This search covers 13 point defects in crystals that contain sulfur. The aim is a change in volume per atom of 2.58 %, within 0.20 %, calculated with PBE+D3(BJ) in GPAW, one crystal after another. Earlier calculations give the distance to the site's neighbours for each candidate, listed in the table below.

| candidate | crystal structure | defect | mean distance to neighbours (Å) |
|---|---|---|---|
| WMoTeS3 | P3m1 | Se-doped, cell of 36 atoms | 2.54 |
| Sn3Se5S | P3m1 | I-doped, cell of 36 atoms | 3.05 |
| ReMoTeS3 | P3m1 | Se-doped, cell of 24 atoms | 2.56 |
| InS | P6_3/mmc | Cd-doped, cell of 32 atoms | 2.59 |
| NbWSe2S2 | P-6m2 | Mo-doped, cell of 24 atoms | 2.44 |
| Hf4TeSe6S | Pm | P-doped, cell of 24 atoms | 2.54 |
| Se5S | C2 | Sb-doped, cell of 36 atoms | 2.60 |
| Ga2SeS | P3m1 | Te-doped, cell of 32 atoms | 2.63 |
| LiGaS2 | R3m | 12.5% Br | 2.68 |
| WMo3Se5S3 | P3m1 | 6.67% As | 2.53 |
| ReWMo2S8 | Pmm2 | 12.5% P | 2.42 |
| ZnCu5Te2S4 | P3m1 | 8.33% P | 2.21 |
| Ga4Se3S | P3m1 | 6.25% Zn, +2% biaxial strain in the (0001) plane | 2.40 |

The choice follows a trend from earlier results: in point defects in crystals that contain sulfur, the distance to the site's neighbours and change in volume per atom mostly rise together, so a larger distance to the site's neighbours points to a larger change in volume per atom.

P-doped Hf4TeSe6S goes first, with a change in volume per atom of −1.73 %. That is too low, so we move to a crystal with a larger distance to the site's neighbours: I-doped Sn3Se5S, at 3.05 Å. It gives 2.69 %. This crystal is the one the search looks for, so it stops here.